# Adjusting the strain along a shortest lattice vector under uniaxial stress to set the band gap of InSe (single layer)

The search concerned InSe (single layer): at which strain along a shortest lattice vector under uniaxial stress would its band gap be 1.37 eV, within 0.02 eV? It was carried out with PBEsol in VASP. Calculations could be performed at 0, +1, +2 and +4 %, and at these settings alone.

The first run, at 0 %, gave 1.71 eV.

The first run used the extreme setting at one end of the available range, and its value was already too high. Only settings on one side of it could therefore bring the value down, and the next run used +2 %, which gave 1.54 eV.

A linear estimate from the last two runs placed the target near +4.0 %. The run was made at the nearest available setting, +4 %, and gave 1.37 eV.

This result met the target of 1.37 eV within the tolerance, which ended the search after three runs.